Using PBE in VASP, I searched for the biaxial strain in the (001) plane at which the calculated in-plane stress of Ag2PdSn (Pm) equals 2.5 GPa to within 0.2 GPa. Calculations can be carried out only at the following settings: -2, -1, +1 and +2 %.

The initial calculation at -1 % resulted in -1.2 GPa. The value obtained so far was too low. Since more stretching needs more tensile stress, I chose +1 % as the next setting, which gave 1.2 GPa.

The last two runs, joined by a straight line, point to about +2.1 %. At +2 %, the closest available setting, I obtained 2.4 GPa. With this value inside the tolerance, I stopped the search after three runs in total.